Calculations with MACE-MPA-0 in MACE were used to determine at which biaxial strain in the (11-20) plane the volume per atom of TaSi2 (P6_422) came to 14.311 Å³, within 0.020 Å³. Runs were possible at -2.25, -1.5, -0.75 and 0 % and at no intermediate or further settings.

A first run was made at 0 % and gave 14.461 Å³. Because stretching a crystal usually gives it more volume, and the value obtained so far was too high, the appropriate next setting was -1.5 %. It gave 14.156 Å³. Drawing a straight line through the last two results placed the target near -0.74 %. The closest setting available was -0.75 %, and it gave 14.307 Å³. Since this fell within the tolerance, the search stopped after three runs.